The uniaxial stress of AlN (wurtzite) is to be brought to 1.432 GPa, within 0.200 GPa, by adjusting the strain along [11-20] under uniaxial stress. All runs use MEAM in LAMMPS. The admissible settings are limited to -1.5, -0.75, +0.75 and +1.5 %.

A first calculation is made at -1.5 %, with the result -3.117 GPa.

At this stage the result is too low. It is known that more stretching needs more tensile stress. The search therefore moves to -0.75 %, where the value is -1.474 GPa.

The straight line through the previous two results meets the target at about +0.58 %. Taking the nearest available setting, +0.75 %, the value obtained is 1.315 GPa.

The value is sufficiently close to the target of 1.432 GPa, and the search is complete after three runs.